## Selecting from crystals of space group I-4 by Debye temperature

The task was to identify, among 9 crystals of space group I-4, a crystal with a Debye temperature of 211 K ± 20 K. I calculated candidates one by one using PBE in Quantum ESPRESSO. The mean nearest-neighbour distance of each candidate is known from earlier calculations and is listed below.

```
candidate  mean nearest-neighbour distance (Å)
Sc2CdS4                                 2.4679
KLi2AgF4                                2.0469
GaInCdSe4                               2.5150
ScAl2InN4                               1.9730
Ca2WMoO8                                1.9056
SiGeO4                                  1.6547
ZnGaInTe4                               2.7066
Mg2SiSnN4                               1.8975
Si5GeC4                                 1.9596
```

I guide the choice by a trend seen in earlier results for crystals of space group I-4: those with a larger mean nearest-neighbour distance mostly have a lower Debye temperature.

Starting candidate: Ca2WMoO8, result 360 K. To bring the value down, I picked KLi2AgF4, with a larger mean nearest-neighbour distance (2.0469 Å), and got 251 K. The result is above the target. Next came Sc2CdS4, with a larger mean nearest-neighbour distance of 2.4679 Å, which gave 199 K. With this result inside the tolerance, I have found the crystal, after three runs.